At which biaxial strain in the (001) plane does the minimum direct gap of GaP (zinc blende) reach 1.816 eV, within 0.010 eV? We answer this with WC calculations in FLEUR MaX-R8.1. Structures come from an earlier relaxation with PBEsol. Only the settings -0.75, 0, +0.75 and +1.5 % are available for runs.

We start at 0 % and obtain 1.775 eV. Too low, but one run alone gives no direction. A second run at −0.75 % gives 1.815 eV. This meets the target of 1.816 eV within tolerance, and the search ends after two runs in total.